## A search over the biaxial strain in the (001) plane for a desired volume per atom in TiSi2C3 (I-4m2)

The question considered here is which biaxial strain in the (001) plane brings the volume per atom of TiSi2C3 (I-4m2) to 11.71 Å³, to within 0.02 Å³. It is answered by calculations in GPAW with PBE. Runs were possible at 0, +1, +2 and +3 % only, and the discussion below is confined to these settings.

As a starting point, the calculation at +1 % gives 11.59 Å³.

At +3 %, the calculation gives 11.85 Å³. This setting was selected because the preceding value was too low and because stretching a crystal usually gives it more volume.

Drawing a straight line through the two most recent results, the target would be met at approximately +1.9 %. The calculation is therefore made at +2 %, the nearest available setting, and gives 11.72 Å³.

The deviation from the target is within the tolerance. The search is accordingly complete after three runs.